The task is to tune the strain along [100] under uniaxial stress for HfTaNb2N4 (C2/m) until its transverse strain is 0.378 %, give or take 0.070 %. Each run is a PET-OMat-S calculation in UPET. The available settings are -2, -1, +1 and +2 %. No other values can be run.

Starting at +2 % gives -0.706 %.

The current result is too low. We know that a crystal that is stretched in one direction usually shrinks across it. So we move to -1 %. The result there is 0.341 %.

The tolerance is met, and no further run is needed.